The target is an effective hole mass of 1.04 mₑ, with a tolerance of 0.03 mₑ, and the candidates are 13 crystals of space group Fdd2. Their effective hole mass is calculated individually with r2SCAN in VASP. Values of the band gap are available for every candidate from prior calculations. They are given in the table.

| candidate | band gap (eV) |
|---|---|
| Ca3P4 | 1.10 |
| Sr3Sb4 | 0.50 |
| ZnPCN | 2.00 |
| Au2O3 | 1.22 |
| As2O3 | 4.00 |
| Sr3As4 | 0.86 |
| Ba3P4 | 0.68 |
| ZrP2S6 | 2.41 |
| HfP2S6 | 2.72 |
| P2Se5 | 0.84 |
| TiP2S6 | 1.67 |
| Sb2O3 | 3.49 |
| In2O3 | 1.18 |

Among crystals of space group Fdd2, a larger band gap has mostly gone with a larger effective hole mass in earlier results, and the choice is made accordingly.

For As2O3, the first candidate, the calculation gives 1.26 mₑ.

Too high a result calls for a smaller band gap. The candidate HfP2S6, at 2.72 eV, gives 1.62 mₑ.

Contrary to expectation, the calculation for HfP2S6 moves the result away from the target. The band gap is therefore not decisive by itself. The search is continued. Since the value is too high, the search moves to a smaller band gap and takes Sr3As4 (0.86 eV), which yields 1.07 mₑ.

Since this crystal matches the target of 1.04 mₑ, the search concludes with it.